# Share of Si replaced by Ge and the formation energy of PtSi (Pnma)

The aim was to find the share of Si replaced by Ge at which the formation energy of PtSi (Pnma) reached -0.544 eV/atom, within 0.010 eV/atom. Each run was a PBE calculation in CP2K 2026.2. No runs were possible at settings other than 0, 25, 50, 75 and 100 %.

A first run was made at 100 %, giving -0.445 eV/atom. Starting from an extreme setting gave a value that was too high. With every remaining setting on one side, 50 % was tried next, and the result was -0.537 eV/atom. This met the target within the tolerance. In all, two runs were made.